Which of 9 crystals that contain iodine has a minimum direct gap of 4.5 eV, within 0.1 eV? I calculated the minimum direct gap for one candidate at a time, using PW91 in GPAW 26.7.0. Before these calculations, the structures were relaxed with PBEsol, a different method. For every candidate, the mean atomic mass is known in advance:

| candidate | structure | mean atomic mass (u) |
|---|---|---|
| CuTe2I | P2_1/c | 111.41 |
| Li2HIO | Pnma | 31.56 |
| Cs2TeI6 | Fm-3m | 128.31 |
| TlPbI2Cl | P4/mmm | 140.17 |
| Li2CuI3 | P-3m1 | 76.35 |
| Sc2BiIO4 | P4/mmm | 61.22 |
| Cs2LiSbI6 | Fm-3m | 115.59 |
| CsPbIBr2 | P4/mmm | 125.36 |
| NaMgHI2 | P2/m | 60.42 |

The choice of candidates rests on earlier results for crystals that contain iodine: those with a higher mean atomic mass mostly have a smaller minimum direct gap.

For Cs2LiSbI6, the first candidate, the result is 2.2 eV.

Too low. I moved to a lower mean atomic mass with Li2HIO (31.56 u), which gives 4.5 eV.

The target is met by Li2HIO, with 4.5 eV, after two runs in total.